The aim is to find, among 12 crystals of space group P-4m2 that contain phosphorus, one with an elastic constant C13 of 38.8 GPa within 1.0 GPa. Candidates are calculated one after the other with MACE-MPA-0 in MACE 0.3.16. Values of the mean nearest-neighbour distance for all candidates were available from earlier calculations and are collected below.

```
candidate	mean nearest-neighbour distance (Å)
Ga2PN	2.13
Mg2CdP2	2.63
Ga3CuP2S2	2.35
AlInP2	2.44
In4SbAsP2	2.65
Mg2PbP2	2.73
In3AgP2Se2	2.61
GaBP2	2.11
ZnGeP2	2.37
Al2PN	2.05
Al3CuP2Se2	2.39
Ga3CuP2Te2	2.47
```

For crystals of space group P-4m2 that contain phosphorus, earlier results indicate that the elastic constant C13 is mostly lower where the mean nearest-neighbour distance is larger. The choice of candidates follows this. The first candidate is ZnGeP2, with an elastic constant C13 of 56.6 GPa. Being above the target, this calls for a larger mean nearest-neighbour distance. Mg2CdP2, at 2.63 Å, gives 38.3 GPa. This result lies within the tolerance, so this crystal is the one looked for.